I searched for the share of P replaced by As at which the lattice parameter b of Mg2PN3 (Cmc2_1) is 5.655 Å, give or take 0.002 Å, using PET-MAD-S 1.6 in UPET. For the setting itself, the options are limited to 0, 8.33, 12.5 and 25 %.

The first run, at 0 %, gave 5.650 Å. After the first result came back too low at an end of the range, the search could only go one way. 12.5 % was next in line and returned 5.661 Å.

The last two runs, joined by a straight line, point to roughly 5.7 %. I used 8.33 %, the closest available, and it gave 5.659 Å. Neither of the adjacent settings 0 % and 8.33 % gets within the tolerance, although 5.655 Å lies between what they give. The best of them is 8.33 %, with 5.659 Å. By linear interpolation the target would be reached at about 4.6 %, which is not one of the available settings.